### Finding the strain along [100] under uniaxial stress for a target volume per atom in Ni2Pt (Immm)

The question is at which strain along [100] under uniaxial stress the volume per atom of Ni2Pt (Immm) reaches 12.456 Å³, within 0.007 Å³. Calculations with PET-OMat-S in UPET answer it. The available settings are limited to -3, -2, -1 and 0 %.

We begin with a run at 0 %. This gives 12.545 Å³.

The last value was too high. It is known that stretching a crystal usually gives it more volume. We therefore try −2 %. With this setting the result is 12.454 Å³. This is within the tolerance of the target. The search stops here.